**Screening crystals of four elements by effective electron mass**

The question was which of 9 crystals of four elements has an effective electron mass of 0.589 mₑ, to within 0.030 mₑ. I calculated the effective electron mass for one candidate at a time with WC in Quantum ESPRESSO 7.5. These calculations start from structures relaxed earlier with PBEsol. The table below gives the band gap for each candidate, taken from earlier calculations.

```
candidate,structure,band gap (eV)
Mg2GeSnO6,R3,3.15
BaSrTi2O6,P4mm,1.84
Sr2ZrPbO6,P4/mmm,0.74
Rb2BrClO6,Cm,3.88
YGa4InN6,P3m1,0.71
ZrHf2Si3O12,P1,4.75
TiPbTeO2,P4mm,0.35
Hf2ZnCdO6,R3,3.30
K2Ag2TeSe,P4mm,0.52
```

Among crystals of four elements, a larger band gap usually goes with a larger effective electron mass, at least in earlier results. That steered which candidates I picked. I started with ZrHf2Si3O12, which came out at 2.411 mₑ. Since the result is above the target, I picked K2Ag2TeSe, whose band gap is smaller, at 0.52 eV. It came out at 0.120 mₑ. Fitting a straight line to the last two results gives a band gap of 1.39 eV or so for the target. Among the rest, BaSrTi2O6 is closest at 1.84 eV, and its value came to 0.571 mₑ. So this is the crystal in question, and the search ended after three runs.